### Finding the pressure that gives CaF2 (fluorite) a chosen density

We want to find the pressure at which the density of CaF2 (fluorite) comes to 3.19 g/cm³, to within 0.02 g/cm³, and use PBEsol calculations in the unnamed code for this purpose. It is worth keeping in mind that the runs are limited to a fixed set of settings, namely -2, -1, 0, 7, 15, 30, 50, 75 and 100 GPa.

At 0 GPa, the starting point, the result is 3.26 g/cm³.

Our current result is too high. We know from physics that pressure raises the density. This points to -2 GPa as the next setting, and the calculation gives 3.18 g/cm³.

This agrees with the target within the tolerance, which concludes the search.